Searching crystals of three elements for a wanted maximum zone-centre phonon frequency without LO shift

This entry follows a search through 10 crystals of three elements for a maximum zone-centre phonon frequency without LO shift of 605.96 cm⁻¹, within 20.00 cm⁻¹. Each candidate is calculated in turn with PBEsol, using the unnamed code. Earlier calculations give the mean nearest-neighbour distance of each candidate, listed below.

```
candidate  structure  mean nearest-neighbour distance (Å)
InCu6Sn        Fm-3m                                 2.68
Ti5NbC3         P31m                                 2.11
Y3HfN4          Cmmm                                 2.33
Al2Ga3P5         R3m                                 2.36
TiMoN2           R3m                                 1.94
Ba4CaO5         I4/m                                 2.54
ThGaSi         I-4m2                                 2.65
Lu2Pb2O7        C2/m                                 2.08
Si3Ge9Sn4       P3m1                                 2.49
MgWSe4          P2/c                                 2.45
```

In earlier results for crystals of three elements, the ones with a larger mean nearest-neighbour distance have mostly had a lower maximum zone-centre phonon frequency without LO shift. We use this to pick the next candidate.

First up is Lu2Pb2O7. Its maximum zone-centre phonon frequency without LO shift comes out at 778.70 cm⁻¹.

Since that is too high, we pick Y3HfN4, whose mean nearest-neighbour distance is larger at 2.33 Å. Its result is 589.76 cm⁻¹.

That matches the target of 605.96 cm⁻¹, so the search ends here.